Question: what strain along [11-20] under uniaxial stress gives LiNbO2 (P6_3/mmc) a minimum direct gap of 2.19 eV, within 0.01 eV? Runs at several settings with r2SCANh in the unnamed code answer it. Before these calculations, the structures had been relaxed with r2SCAN. Possible runs are restricted to the settings -3, -2, -1 and 0 %.

Run 1 is at 0 %. It gives 2.39 eV.

Next run: −2 %, which gives 2.25 eV. It was chosen because the first run used a setting at one end of the range and gave too high a value, so all remaining candidates lie on one side.

A linear estimate through the two latest runs points to about −2.9 %. Taking the nearest setting, −3 %, we obtain 2.19 eV.

With this, the target 2.19 eV is met within the tolerance. The search is complete.